For 9 crystals of space group P2_1 that contain nitrogen, the aim was to find one with a band gap of 3.669 eV, within 0.060 eV. The band gap was obtained one candidate at a time, with PBEsol in VASP 6.6.1.

The mean atomic mass is already known for every candidate and is listed below:

| candidate | mean atomic mass (u) |
|---|---|
| Pt2SbN3 | 92 |
| Cd2SiGeN4 | 48 |
| Pt2AsN3 | 85 |
| Pt2BiN3 | 107 |
| MgZnSi2N4 | 25 |
| Zn3MoN4 | 44 |
| Ga4AsPN2 | 52 |
| Ge2PN3 | 36 |
| Pt2PN3 | 77 |

The candidates were chosen with the help of earlier results for crystals of space group P2_1 that contain nitrogen, in which a higher mean atomic mass mostly goes together with a smaller band gap.

The search was started with Pt2PN3, which gave 0.288 eV. Too low, so the search moved to a lower mean atomic mass, choosing MgZnSi2N4 at 25 u. It gave 3.657 eV. This lies within the tolerance, and the search was stopped after two runs, with this crystal as the result.